Among 9 films that contain tantalum, one is to be found whose density of states near the Fermi level equals 1.28 states/eV per atom within a tolerance of 0.02 states/eV per atom. The candidates are calculated one after another, with PBEsol in Quantum ESPRESSO.

For each candidate, the mean nearest-neighbour distance has been calculated previously. These values are collected in the table.

| candidate | crystal structure | film | mean nearest-neighbour distance (Å) |
|---|---|---|---|
| Hf2TiTaSi4(100) | – | 7 Å, Ta at the surface | 2.48 |
| TaIn3(111) | – | 9 Å, Ta at the surface | 2.87 |
| TaNbB2(010) | Amm2 | 4.9 Å | 2.06 |
| Ta2CN(11-20) | P3m1 | 9.7 Å | 2.02 |
| TiTa2C3(001) | Immm | 14.0 Å | 2.16 |
| TaNbN2(11-20) | P-6m2 | 7.4 Å | 2.09 |
| TaW2(001) | Fmmm | 6.8 Å | 2.74 |
| TaNbRu2(100) | P2/m | 4.5 Å | 2.56 |
| HfTaNbC3(010) | Imm2 | 4.5 Å | 2.16 |

For films that contain tantalum, earlier results indicate that the density of states near the Fermi level is mostly higher where the mean nearest-neighbour distance is larger. This trend is used in choosing the next candidate.

The search is begun with TaNbRu2(100), for which 0.83 states/eV per atom is obtained. This is too low, so a crystal with a larger mean nearest-neighbour distance is taken next: TaIn3(111), whose mean nearest-neighbour distance is 2.87 Å. It gives 1.29 states/eV per atom. This crystal meets the target within the tolerance, and no further candidates are examined after two runs.